# Biaxial strain in its plane needed to reach a target electron affinity in ZrHf2S6 (single layer)

The task is to find the biaxial strain in its plane at which ZrHf2S6 (single layer) has an electron affinity of 5.146 eV, to within 0.009 eV. The calculations use PBE in GPAW 26.7.0. The crystal structures were relaxed beforehand with PBEsol, a different method from the one used for the values here. Calculations are available only at the following settings: -2, -1, 0, +1 and +2 %.

Run one is made at -1 %. It gives 5.243 eV.
Too high so far. A second point is needed to see the direction, and the run at 0 % gives 5.197 eV.
Drawing a straight line through the last two points gives about +1.1 % for the target. The nearest setting we can use is +1 %. It gives 5.151 eV.
This is within the tolerance, so the search ends here.